Choosing the biaxial strain in the (0001) plane that gives Cd4TeSe2S (P3m1) a target mean nearest-neighbour distance

Here is a search problem. For Cd4TeSe2S (P3m1), at which biaxial strain in the (0001) plane does the mean nearest-neighbour distance come to 2.6261 Å within 0.0020 Å? The runs use PBEsol in Quantum ESPRESSO 7.5. Only the settings -2, -1, 0, +1 and +2 % are open to us, so we work with these.

At 0 %, the first calculation gives 2.6188 Å. The value so far is too low. Since stretching a crystal usually moves its atoms apart, the next setting should be +1 %. It gives 2.6264 Å. That is close enough to the target of 2.6261 Å, and we can stop.